**Choosing the share of Ga replaced by Al that gives GaN (wurtzite) its target density**

Task: determine the share of Ga replaced by Al for which the density of GaN (wurtzite) equals 5.041 g/cm³ to within 0.100 g/cm³, using PBE calculations in VASP 6.6.1. The available settings are 0, 33.3, 50, 83.3 and 100 %. Runs cannot be performed anywhere else.

Run 1 at 50 %: 4.627 g/cm³. Too low, but the direction cannot be judged from one point. A second run at 0 % gives 5.906 g/cm³.

Linearly, the target would lie at about 34 %. The closest setting available is 33.3 %. It gives 5.071 g/cm³. The result agrees with the target of 5.041 g/cm³ within the tolerance, so no further runs are needed.